A search was undertaken among 11 crystals that contain tungsten for a minimum direct gap of 3.2 eV, within 0.1 eV. Candidates are treated individually, with PBE0@PBE in GPAW. Structural relaxation had been carried out in advance with rev-vdW-DF2, and the resulting geometries were used as given. Each candidate's mean atomic mass, known beforehand, is given in the following table.

```
candidate  structure  mean atomic mass (u)
W3MoSe7S        P3m1                102.69
WMoS4             Cc                 68.01
HgWTeO6      P-42_1m                 67.56
WSe2        P6_3/mmc                113.93
WMoSe4         P-6m2                 99.28
WSiP2O8           Pm                 33.49
WMoTe2Se2         Pm                115.49
WSe2             R3m                113.93
WMo2O6          P3m1                 52.41
WMoS4           Pmma                 68.01
WMoTe4          Pmma                131.70
```

Earlier results for crystals that contain tungsten show that those with a higher mean atomic mass mostly have a smaller minimum direct gap, and this guides the choice of candidates. The first candidate is WMoS4 (Pmma), whose minimum direct gap comes out as 2.7 eV. The result lies below the target. Accordingly, WMo2O6 was selected, whose mean atomic mass of 52.41 u is lower. Its calculation yielded 2.7 eV. As the value is too low, the search moved to a lower mean atomic mass, taking WSiP2O8 (33.49 u). The outcome was 3.2 eV. As this agrees with the target of 3.2 eV, the crystal in question is the one sought, found after three runs.